The share of Cu replaced by Pt is sought at which the volume per atom of LaCu5 (P6/mmm) comes to 18.78 Å³, to within 0.20 Å³. Runs use r2SCAN with VASP 6.6.1. The answer is limited to the computed settings, which are 0, 40, 60, 80 and 100 %.

The search begins at 40 % with a result of 16.85 Å³. Below target, direction unknown: a run at 80 % gives 18.03 Å³. Continuing in the same direction, the run at 100 % gives 18.69 Å³. This is within the tolerance of the target, and the search ends after three runs.